### Volume per atom of LaCeBr6 (P-6) as a function of strain along [0001] under uniaxial stress

The aim is to find the strain along [0001] under uniaxial stress at which the volume per atom of LaCeBr6 (P-6) equals 31.970 Å³ to within 0.010 Å³. Calculations were performed with PBE in VASP. Within this data set, the setting takes the values -1.5, 0, +1.5 and +3 % only.

A first run was made at +3 %. It gives 31.944 Å³.

An end setting was used first and its value is too low. Only one side is left to search, and +1.5 % comes next, with 31.968 Å³.

The deviation from the target of 31.970 Å³ is within the tolerance, and the search ends after two runs.